### Selecting from crystals that contain zinc by formation energy

Which of 10 crystals that contain zinc has a formation energy of -1.720 eV/atom, within 0.060 eV/atom? The formation energy is calculated for one candidate at a time with PBEsol in the unnamed code.

Listed below is the mean nearest-neighbour distance for each candidate, as found in earlier calculations.

| candidate | structure | mean nearest-neighbour distance (Å) |
|---|---|---|
| ZnCd3Sn2O8 | Pm | 2.106 |
| Mn2ZnS3 | Immm | 2.486 |
| Li2ZnO4 | I4_1/amd | 1.885 |
| ScZnCu | Cmcm | 2.590 |
| Zn3As2 | Pn-3m | 2.527 |
| Zn2SiSnP4 | I-4 | 2.317 |
| ZnGa2CdCu2S6 | P1 | 2.293 |
| Ta2ZnCd3N6 | C2/m | 2.103 |
| MgZnGe2As4 | I-4 | 2.459 |
| Li4Zn2SiGeO8 | Pm | 1.798 |

In earlier results for crystals that contain zinc, those with a larger mean nearest-neighbour distance were mostly the ones with a higher formation energy. This is used to pick the next candidate.

A first calculation, for MgZnGe2As4, yields a formation energy of -0.167 eV/atom. Since the result is too high, the next candidate has a smaller mean nearest-neighbour distance. Li4Zn2SiGeO8, with 1.798 Å, gives -2.128 eV/atom. Linear estimate from the last two results: a mean nearest-neighbour distance of about 1.936 Å. Nearest among those left is Li2ZnO4 with 1.885 Å. Its result is -0.579 eV/atom. In total, three runs were made. The results of those runs and the rule used to choose candidates suggest that the wanted crystal should have a mean nearest-neighbour distance from 1.798 Å to 1.885 Å. No candidate left untried lies in that range. The closest result was -2.128 eV/atom, for Li4Zn2SiGeO8.